The aim is to find, among 14 strontium-doped crystals, one with a substitution energy of 4.70 eV, to within 0.20 eV. Candidates are calculated one after another with MACE-MPA-0, using MACE 0.3.16.

Here are the changes in volume per atom of all candidates, taken from earlier calculations.

| candidate | crystal structure | defect | change in volume (%) |
|---|---|---|---|
| LaCeFe2Si2 | P4mm | Sr-doped, cell of 24 atoms | 1.2 |
| KBa2AsBr2 | P-6m2 | Sr-doped, cell of 24 atoms | -1.4 |
| KNbO3 | P4mm | Sr-doped, cell of 40 atoms | -1.2 |
| Sc2AlInN4 | P2/m | Sr-doped, −0.5% biaxial strain in the (001) plane, cell of 32 atoms | 1.9 |
| BaMn2As2 | I4/mmm | Sr-doped, cell of 25 atoms | -1.3 |
| Ba3Zr2HfO9 | P-3m1 | Sr-doped, cell of 30 atoms | -0.7 |
| Sc3Al2N5 | C2/m | Sr-doped, cell of 30 atoms | 4.0 |
| CaMgC2N4 | C2/m | Sr-doped, cell of 32 atoms | 2.1 |
| CaPd5 | P6/mmm | Sr-doped, +1.6% biaxial strain in the (0001) plane, cell of 36 atoms | 0.1 |
| BaSi2 | P6/mmm | Sr-doped, cell of 36 atoms | -0.8 |
| YB6 | Pm-3m | Sr-doped, cell of 56 atoms | 0.7 |
| La3Ag4Sn4 | Immm | Sr-doped, cell of 33 atoms | 0.4 |
| Th5Bi3 | P6_3/mcm | Sr-doped, cell of 32 atoms | 0.4 |
| GdYPt2Bi2 | R3m | Sr-doped, cell of 24 atoms | 1.2 |

For strontium-doped crystals, earlier results suggest that change in volume per atom and substitution energy rise together: a larger change in volume per atom usually means a higher substitution energy. This is how the candidates are chosen.

The search begins with Sr-doped BaMn2As2, whose substitution energy is 0.01 eV. Too low, so a larger change in volume per atom is wanted next. Sr-doped CaMgC2N4, with 2.1 %, gives 0.40 eV. That is below the target, so the next candidate has a larger change in volume per atom: Sr-doped Sc3Al2N5, at 4.0 %. It gives 4.57 eV. So this crystal meets the target 4.70 eV, and no further candidates need to be checked.